For SnO2 (rutile), we vary the strain along [001] under uniaxial stress until the transverse strain matches 0.5 % within 0.1 %. All runs use LDA in CP2K 2026.2. The available settings are limited to -3, -1.5, +1.5 and +3 %.

The search begins at −3 %, which gives 1.0 %. The current value is too high. Since a crystal that is stretched in one direction usually shrinks across it, the next run uses +1.5 % and gives −0.5 %. The last two runs define a straight line that meets the target at about −1.5 %. We therefore calculate at −1.5 %, the nearest option, which gives 0.5 %. This satisfies the tolerance, and the search concludes.